## Picking a crystal by its density among crystals of space group P3m1 that contain oxygen

Out of 11 crystals of space group P3m1 that contain oxygen, we want the one with a density of 6.43 g/cm³, within 0.10 g/cm³. Candidates are calculated in turn with LDA, using CP2K. The mean atomic mass of each candidate is already known and listed here.

```
candidate,mean atomic mass (u)
CaZn2O3,36
Si3SnO8,28
Zn5CdS5O,51
MgZnO2,30
Ti3GeO8,29
LaYO3,55
CaZn2CdO4,43
TiSi3O8,22
MgZn2CdO4,41
Mg3ZnO4,25
Ti2SiPbO8,38
```

Earlier results for crystals of space group P3m1 that contain oxygen show that those with a higher mean atomic mass mostly have a higher density. We use this to choose the next candidate.

Starting with Ti2SiPbO8, we get 2.73 g/cm³.

Too low, which points to a higher mean atomic mass. LaYO3, at 55 u, gives 6.38 g/cm³.

The search stops with this crystal, since it is the one we were looking for.